# Finding the biaxial strain in the (001) plane that gives Al2SiGeO7 (Cm) a set volume per atom

Find, with PET-OMat-S in UPET 0.3.1, the biaxial strain in the (001) plane that gives Al2SiGeO7 (Cm) a volume per atom of 10.59 Å³ within 0.01 Å³. Runs are possible only at -2.25, -1.5, -0.75 and 0 %.

First, at 0 %, the result is 10.79 Å³.
Because stretching a crystal usually gives it more volume, a value that is too high calls for -1.5 %. Result: 10.60 Å³.
This matches 10.59 Å³ within the tolerance. The search ends after two runs.